**Finding a crystal with a given maximum zone-centre phonon frequency without LO shift among crystals that contain phosphorus**

The question was which of 9 crystals that contain phosphorus had a maximum zone-centre phonon frequency without LO shift of 376 cm⁻¹, within 20 cm⁻¹. We calculated the maximum zone-centre phonon frequency without LO shift one candidate at a time, with PBEsol in VASP. Earlier calculations had already given us the mean nearest-neighbour distance of all the candidates. They are listed here.

| candidate | mean nearest-neighbour distance (Å) |
|---|---|
| Al4SbP3 (R3m) | 2.398 |
| Al2SbP (R-3m) | 2.613 |
| AlGa2P3 (Imm2) | 2.356 |
| GaIn5BiP5 (Pmm2) | 2.544 |
| ZnGaPS (R3m) | 2.331 |
| Lu4As3P (Pm-3m) | 2.788 |
| Al2InSbP2 (Cm) | 2.441 |
| Zn2AlPN4 (I-4) | 1.780 |
| KPCO (R3m) | 1.728 |

We relied on a trend from earlier results for crystals that contain phosphorus: a larger mean nearest-neighbour distance mostly came with a lower maximum zone-centre phonon frequency without LO shift. We picked Zn2AlPN4 to start with, and it came out at 880 cm⁻¹. Since the result was above the target, we moved to a larger mean nearest-neighbour distance and took ZnGaPS (2.331 Å), which gave 372 cm⁻¹. This was the crystal we wanted, so we stopped there.